### Adjustment of strain along [100] under uniaxial stress for a prescribed volume per atom of Sr3Fe2CuO6 (P4/mmm)

At which strain along [100] under uniaxial stress does the volume per atom of Sr3Fe2CuO6 (P4/mmm) reach 13.843 Å³, within 0.009 Å³? This is determined by calculations with PBE in VASP 6.6.1. No settings other than 0, +0.75, +1.5 and +2.25 % were considered in the calculations.

First, a run at +2.25 % is performed, giving 13.909 Å³. The next run used +1.5 %, which gave 13.860 Å³. This setting was chosen on the side indicated by physics, since stretching a crystal usually gives it more volume and the preceding value was too high. Since the target was approached but not reached, the setting is moved further, to 0 %. This gives 13.771 Å³. The target is enclosed by the runs at 0 % and +1.5 %. The intermediate setting +0.75 % is therefore used, and 13.814 Å³ is obtained. No setting met the tolerance. The target 13.843 Å³ lies between the results for the neighbouring settings +0.75 % and +1.5 %, but neither result falls within the tolerance. The closest result, 13.860 Å³, was obtained with +1.5 %. A linear interpolation between the two results reaches the target at about +1.22 %.